### Matching a target lattice parameter a within a set of crystals of space group P-3m1 that contain antimony

Target: a lattice parameter a of 4.7914 Å, within 0.0200 Å, among 8 crystals of space group P-3m1 that contain antimony. Each candidate is calculated in turn with PBE+D3(BJ) in CP2K 2026.2.

The candidates, with their known mean atomic mass:

```
candidate  mean atomic mass (u)
BaCd2Sb2                  121.1
BaMg2Sb2                   85.9
Zn2CdSb2                   97.3
SrCd2Sb2                  111.2
Sb2O3                      58.3
CaCd2Sb2                  101.7
SrZn2Sb2                   92.4
CaZn2Sb2                   82.9
```

Previous results for crystals of space group P-3m1 that contain antimony indicate that a higher mean atomic mass mostly comes with a larger lattice parameter a. Candidates were chosen with this in mind.

1. First candidate: CaCd2Sb2. Result: 4.6582 Å.
2. Below target, so the next candidate has a higher mean atomic mass: SrCd2Sb2 at 111.2 u, giving 4.7341 Å.
3. Linear estimate: a mean atomic mass of about 118.4 u. Nearest remaining candidate: BaCd2Sb2, at 121.1 u. Result: 4.8042 Å.

This crystal is the one sought, and the search ends.